### Selection among crystals of space group R-3 by band gap

Among 15 crystals of space group R-3, one with a band gap of 1.076 eV, within 0.200 eV, is sought. Calculations use r2SCAN+D3(BJ) in the unnamed plane-wave code, one candidate per run. Candidate volumes per atom from earlier calculations are tabulated below.

| candidate | volume per atom (Å³) |
|---|---|
| MgTiO3 | 10.120 |
| HfZnF6 | 13.750 |
| InGeTe3 | 31.857 |
| SiSbTe3 | 32.367 |
| CaSnO3 | 13.241 |
| LiNbO3 | 10.941 |
| HfCdO3 | 13.017 |
| MgHfO3 | 11.350 |
| Lu2O3 | 14.270 |
| NiPt2Se6 | 19.788 |
| SiBiTe3 | 33.560 |
| La2MgSiO6 | 10.937 |
| CdAsSe3 | 25.745 |
| MgGeO3 | 9.601 |
| LiSbO3 | 11.075 |

Among crystals of space group R-3, volume per atom and band gap mostly move in opposite directions in earlier results: a larger volume per atom goes with a smaller band gap. The search uses this.

1. The first candidate is MgTiO3, with a band gap of 4.081 eV.
2. Since the value exceeds the target, CdAsSe3 is chosen next for its larger volume per atom of 25.745 Å³. Result: 1.350 eV.
3. The result is above the target, so the next candidate has a larger volume per atom: InGeTe3, at 31.857 Å³. It gives 0.899 eV.

This crystal satisfies the requirement, so no further candidates are checked. Total: three runs.